Among 10 crystals that contain aluminium, one with a band gap of 0.554 eV within 0.060 eV is sought. PBE calculations in the unnamed plane-wave code, one candidate at a time. Known formation energies of the candidates, taken from earlier calculations, are listed below.

```
candidate	structure	formation energy (eV/atom)
LuYAl2O6	P-3m1	-3.214
Sc2AlN3	Immm	-1.561
TiTaAlC	P-6m2	-0.665
AlGaO3	cubic perovskite	-1.521
Al3GaSe6	R3	-0.683
Al2Ga2AsP3	Fmm2	-0.500
AlFe2BiO6	R3	-1.568
AlFe6AsN2	I-42m	-0.156
Al2Ga2AsN3	Cm	-0.444
AlIn4Sb3As2	R3m	-0.155
```

For crystals that contain aluminium, earlier results link a higher formation energy mostly to a smaller band gap. The choice of candidates follows this.

Starting with Al3GaSe6: band gap 0.420 eV. Below the target, so a lower formation energy is tried next. AlGaO3, at -1.521 eV/atom, gives 0.000 eV. The result for AlGaO3 runs against the rule of thumb, showing that more than formation energy matters. The search continues. Since the result falls short, the next pick has a lower formation energy: AlFe2BiO6 at -1.568 eV/atom, yielding 0.577 eV. Match found after three runs: this crystal meets 0.554 eV within tolerance.